### Strain along [0001] under uniaxial stress required for a given band gap of Sc2AlBiO6 (R3)

This section determines, by WC calculations in SIESTA 5.4.2, the strain along [0001] under uniaxial stress that brings the band gap of Sc2AlBiO6 (R3) to 2.55 eV within 0.01 eV. Runs can be performed at -2, -1, 0, +1 and +2 %, and at no other setting.

A first calculation at 0 % returns 2.45 eV.

Too low. With one point the direction is undetermined, so the next run is at +2 %: 2.54 eV.

The deviation from 2.55 eV is within the tolerance. The search is complete after two runs.